### Selecting from films that contain yttrium by their ionisation energies

The task is to find, among 10 films that contain yttrium, one whose ionisation energy is 3.615 eV within 0.100 eV. Candidates are calculated one by one with PBE, using CP2K 2026.2.

Each candidate has a band gap known from earlier calculations. These values appear in the following table.

| candidate | crystal structure | film | band gap (eV) |
|---|---|---|---|
| LaYO3(11-20) | P3m1 | 7.6 Å | 2.87 |
| YF3(010) | Pnma | 3.5 Å | 6.81 |
| YInN2(11-20) | R-3m | 3.4 Å | 0.41 |
| YSc4N5(100) | C2/m | 9.4 Å | 0.64 |
| YScIn2N4(010) | – | 9 Å, Y at the surface | 1.35 |
| YN(001) | rock salt | 14.7 Å | 0.19 |
| LuYSe2F2(11-20) | R-3m | 8.1 Å | 2.23 |
| Y3C2I(11-20) | P-3m1 | 7.5 Å | 0.53 |
| Y2ScInN4(11-20) | R-3m | 6.8 Å | 1.04 |
| LaY4N5(11-20) | R-3m | 7.0 Å | 0.96 |

Among films that contain yttrium, a larger band gap has mostly gone together with a higher ionisation energy in earlier results, and the search makes use of this.

1. We begin with LuYSe2F2(11-20), which gives 5.244 eV.
2. Since the value exceeds the target, the search moves to Y3C2I(11-20), whose band gap of 0.53 eV is smaller. Its result is 2.834 eV.
3. A linear estimate from the two latest results places the target near a band gap of 1.08 eV. Among the remaining candidates, Y2ScInN4(11-20) (1.04 eV) is closest, and its result is 3.607 eV.

The crystal sought is therefore this one, found within the tolerance of the target after three runs.